**Picking from films with (11-20) faces by surface energy**

Among 14 films with (11-20) faces I want to find one with a surface energy of 1.19 J/m², within 0.07 J/m². The surface energy is computed with LDA in Quantum ESPRESSO 7.5 for one candidate after another.

Earlier calculations give me the mean nearest-neighbour distance for each candidate, as follows.

| candidate | crystal structure | film | mean nearest-neighbour distance (Å) |
|---|---|---|---|
| BaSi2(11-20) | P6/mmm | 4.1 Å | 2.66 |
| ZnS(11-20) | R3m | 5.6 Å | 2.24 |
| TiWCN(11-20) | P3m1 | 5.7 Å | 2.02 |
| GaInSbAs(11-20) | P3m1 | 6.4 Å | 2.53 |
| SbAs(11-20) | R3m | 6.1 Å | 2.58 |
| MgHgSe2(11-20) | P3m1 | 8.5 Å | 2.53 |
| RbScO2(11-20) | R-3m | 4.8 Å | 2.22 |
| ZnHgTeSe(11-20) | R3m | 6.4 Å | 2.50 |
| Cd5Te4S(11-20) | R3m | 6.7 Å | 2.66 |
| Al2Ga3As2P3(11-20) | R3m | 5.8 Å | 2.35 |
| ScNbCo2Sb2(11-20) | R3m | 8.3 Å | 2.43 |
| SrPtAs(11-20) | P6_3/mmc | 6.3 Å | 2.64 |
| InGaZnO4(11-20) | R3m | 6.6 Å | 1.92 |
| GePb(11-20) | R-3m | 3.4 Å | 2.67 |

Earlier results for films with (11-20) faces show that those with a larger mean nearest-neighbour distance mostly have a lower surface energy. I use this to guide my choice. I start with ZnS(11-20), whose surface energy comes out at 0.66 J/m². Too low, then. I move to TiWCN(11-20), whose mean nearest-neighbour distance is smaller at 2.02 Å, and get 3.58 J/m². A linear estimate from the last two runs gives a mean nearest-neighbour distance of about 2.20 Å. The closest candidate still available is RbScO2(11-20), at 2.22 Å, and it comes out at 1.25 J/m². That meets the target 1.19 J/m² within the tolerance, so the search ends with this crystal.